The aim here is to find the share of Ag replaced by Na that gives AgCl (rock salt) a Young's modulus of 26.4 GPa within 2.0 GPa. All calculations were done with PBEsol in Quantum ESPRESSO. Only 0, 25, 50 and 100 % can be used as settings.

At 100 %, the first calculation yields 38.3 GPa. First run: an extreme setting, and the value is too high. There is nothing further out in that direction, so the search moves the other way. 50 % gives 35.3 GPa. The change was in the right direction but too small. Going further, to 25 %, gives 30.1 GPa. A straight line through the last two runs reaches the target at about 7 %. The nearest available setting is 0 %, which gives 22.4 GPa. No available setting meets the tolerance. The target of 26.4 GPa lies between the results for 0 % and 25 %, which are neighbouring settings, but neither is close enough. The closer of the two is 25 %, with 30.1 GPa. A straight line between the two results reaches the target at about 13 %.